Finding the biaxial strain in the (001) plane that gives AlGaPN (Pmm2) the wanted strain normal to the plane

At what biaxial strain in the (001) plane does AlGaPN (Pmm2) reach a strain normal to the plane of 0.981 %, within 0.200 %? To find out, I run calculations with PBE in GPAW. The setup allows runs at -2, -1, +1 and +2 %, with no settings in between or beyond these.

The run at +1 % comes out at -1.129 %. So far the result is too low. It is known that a crystal that is stretched in a plane usually gets thinner across it. That points to -2 % as the next setting, and it gives 2.224 %. From the last two runs, a linear estimate gives -0.9 %. The closest setting available is -1 %, and it gives 1.118 %. The target of 0.981 % is now met within the tolerance, so the search ends after three runs.

The runs described so far are listed below in the order in which they were done.

| strain (%) | normal strain (%) |
|---|---|
| 1 | -1.129 |
| -2 | 2.224 |
| -1 | 1.118 |